Which pressure gives the mean nearest-neighbour distance we want for Ti2O3 (R-3m)

Goal: find the pressure that brings the mean nearest-neighbour distance of Ti2O3 (R-3m) to 1.8141 Å, give or take 0.0005 Å. Method: PBE, code: VASP. Calculations can be done at 0, 1.5, 3 and 6 GPa, and at no other setting.

Our first setting is 0 GPa. It gives 1.8208 Å.

Our last value was too high, and since pressure usually brings the atoms closer together, we know where to look next. The run at 3 GPa gives 1.8139 Å.

This is close enough to the target of 1.8141 Å, and the search stops after two runs.

By interpolation between the runs, 1.8141 Å exactly corresponds to about 2.91 GPa.